The task is to find a crystal with a density of 4.495 g/cm³, within 0.080 g/cm³. There are 15 crystals of space group C2 to choose from. We calculate them one by one with GFN1-xTB in tblite. The mean atomic mass is already known for every candidate. The table lists it.

```
candidate    mean atomic mass (u)
Al3Ga4As7                   63.16
AlB5P3N3                    18.00
In4SbAsP2                   89.74
In3As2P                     87.55
Al3GaIn6P10                 57.47
Al3Ga2As5                   59.50
Si9Ge5                      43.99
GaInAsP                     72.61
Si5Ge6Sn                    57.91
GaAlAs2                     61.64
SiGe4Sn                     72.89
B5As2P3                     29.68
Ga2AsP                      61.34
Al2Ga2SbAs3                 67.49
Al2Ga3In3P8                 53.46
```

Earlier results for crystals of space group C2 show a pattern. Those with a higher mean atomic mass mostly have a higher density. We use this to choose the next candidate. First we calculate Si5Ge6Sn. Its density is 4.051 g/cm³. The result is too low. A crystal with a higher mean atomic mass should help. We choose Al2Ga2SbAs3, at 67.49 u, and get 4.696 g/cm³. The straight line through the last two results reaches the target at a mean atomic mass of about 64.50 u, and Al3Ga4As7 (63.16 u) is closest among those left. It gives 4.566 g/cm³. This is the crystal we want. It took three runs to find it.